# Searching crystals that contain indium for a crystal with a target formation energy

The task was to identify, among 12 crystals that contain indium, a crystal with a formation energy of -0.59 eV/atom ± 0.05 eV/atom. I calculated candidates one by one using r2SCAN in the unnamed code.

The mean nearest-neighbour distance of each candidate is known from earlier calculations and is listed below.

| candidate | structure | mean nearest-neighbour distance (Å) |
|---|---|---|
| KMg2InS4 | I-42m | 2.54 |
| Ti4In2NO | P-3m1 | 2.32 |
| Al5InAs6 | Pmm2 | 2.47 |
| Y3InO6 | Pc | 2.20 |
| In3AsP2 | Cc | 2.57 |
| ScGa2InSe6 | Imm2 | 2.54 |
| In3Bi2P | P3m1 | 2.74 |
| AlInSe2 | Pmmm | 2.63 |
| In3Ag3TeSe5 | Cm | 2.77 |
| AlGa2In3Sb6 | Cm | 2.71 |
| InBi2N3 | P-3m1 | 2.46 |
| In4CuAg | I422 | 2.83 |

Earlier results for crystals that contain indium link the two properties: a larger mean nearest-neighbour distance mostly means a higher formation energy. I pick the candidate accordingly.

I started with AlGa2In3Sb6 and obtained -0.22 eV/atom.

Since the value exceeds the target, I took AlInSe2, whose mean nearest-neighbour distance is smaller at 2.63 Å. The result was -0.57 eV/atom.

This crystal is the one I was looking for.